We want the minimum direct gap of MgO (rock salt) to equal 6.37 eV, within 0.02 eV. The setting we vary is the strain along [110] under uniaxial stress. Each run is an HSE06@PBE calculation in GPAW. All structures had been relaxed in advance. That relaxation used PBEsol, a different method. Only the following settings can be chosen for a run: 0, +1.2, +2.4 and +3.6 %.

The first run is at 0 %. It gives 6.52 eV.

The first run sat at one end of the range of settings, and its result came out too high. That leaves settings on one side only. The next run, at +1.2 %, gives 6.38 eV.

This result is within the tolerance. No more runs are needed.